## Worked exercise: setting the lattice parameter a of ZrO (P-62m) through the pressure

We wanted to find the pressure at which the lattice parameter a of ZrO (P-62m) came to 5.16 Å, within 0.01 Å, and answered this with TPSS calculations in VASP 6.6.1. Runs could be carried out only at 0, 5, 10, 15 and 20 GPa, so the search was restricted to these settings.

A first run was made at 20 GPa. It gave 5.12 Å. At this stage the value was too low. It is known that pressure usually shortens the lattice parameters. The search therefore continued with 10 GPa, and the result was 5.20 Å. Drawing a straight line through the last two results, we estimated the target at about 15.0 GPa. We ran at 15 GPa, the nearest available setting, and obtained 5.16 Å. The result was close enough to 5.16 Å, within the tolerance, and the search stopped here.